The task: find the share of As replaced by P at which ZnInAsTe (R3m) has a lattice parameter c of 7.40 Å, to within 0.01 Å. We compute with HSE06 in the unnamed code. The set of possible settings consists of 0, 33.3, 66.7 and 100 % and nothing in between.

The search begins at 33.3 %, which gives 7.48 Å. That is too high, and one run does not show which way to go, so we try 100 %. It gives 7.40 Å. We accept this result, since it falls within the tolerance around the target 7.40 Å. The search ends after two runs.